For CuAgSn (I4mm), the task is to tune the pressure until the lattice parameter a is 3.459 Å to within 0.008 Å. The calculations were done with PBEsol in VASP 6.6.1. The calculations can only be done at 0, 4, 8 and 16 GPa. Any answer has to come from that set.

The first setting tried is 0 GPa, which gives 3.517 Å. The current value is too high, and pressure usually shortens the lattice parameters. That makes 8 GPa the sensible next step. It gave 3.418 Å. From the last two runs, a linear estimate gives about 4.7 GPa. The next run is at 4 GPa, the closest setting available, and it gives 3.463 Å. This one is inside the tolerance, which ends the search.